Mean nearest-neighbour distance of WMo2N3 (P-3m1) as a function of biaxial strain in the (0001) plane

Sought: the biaxial strain in the (0001) plane that gives WMo2N3 (P-3m1) a mean nearest-neighbour distance of 2.1791 Å, within 0.0010 Å. All runs were made with PBEsol in VASP. No settings other than 0, +1, +2 and +3 % were considered in the calculations.

The value obtained in the first run, at 0 %, is 2.1605 Å.

The next run used +2 %, which gave 2.1734 Å. This setting was chosen on the side indicated by physics, since stretching a crystal usually moves its atoms apart and the preceding value was too low.

The last two runs, joined by a straight line, place the target at about +2.9 %. At +3 %, the nearest setting available, 2.1795 Å is obtained.

The target 2.1791 Å is thereby reached within the tolerance, and no further runs were made.